**Crystals that contain indium: a search by maximum zone-centre phonon frequency without LO shift**

In this exercise I search 13 crystals that contain indium for a maximum zone-centre phonon frequency without LO shift of 170.9 cm⁻¹, within 20.0 cm⁻¹, calculating one candidate at a time with PBEsol in VASP 6.6.1.

From earlier calculations I already know the bulk modulus of every candidate:

```
candidate	structure	bulk modulus (GPa)
Sc3InO	Pm-3m	108.1
InP	P4_2/mnm	61.1
ScInO3	P6_3/mmc	165.2
LiInPt2	P4/mmm	152.7
Al2InSb2As	I-4m2	54.6
TiInAu	half-Heusler	119.2
AlGaInAs3	Imm2	65.2
InCuGe	half-Heusler	70.9
La3InN	Pm-3m	72.0
Al2GaIn2Sb5	R3m	48.1
ScInCu2O4	P-3m1	141.2
In5As2P3	R3m	60.9
SrInSn	P6_3/mmc	37.4
```

Earlier results for crystals that contain indium show that those with a higher bulk modulus mostly have a higher maximum zone-centre phonon frequency without LO shift. I use this to choose the next candidate.

1. For ScInCu2O4, the first candidate, I get a maximum zone-centre phonon frequency without LO shift of 731.1 cm⁻¹.
2. Too high. The next candidate should have a lower bulk modulus, so I pick SrInSn (37.4 GPa), which gives 163.9 cm⁻¹.

This is the crystal I was after, which ends the search.